Search over the biaxial strain in the (100) plane for SrTiSnPbO6 (I-4), target minimum direct gap 4.57 eV, tolerance 0.02 eV. Method HSE06, program VASP 6.6.1. Before these calculations, each structure was relaxed with LDA. Runs can be set up at -1.5, -0.75, 0, +0.75 and +1.5 %. Intermediate settings are not possible.

Initial setting 0 %. Result: 4.49 eV. Below target. To find the direction, a second run at +0.75 %: 4.31 eV. Direction reversed: run at −0.75 %, giving 4.52 eV. Not yet far enough. Continuing in the same direction to −1.5 % gives 4.56 eV. Search complete after four runs: −1.5 %, with 4.56 eV.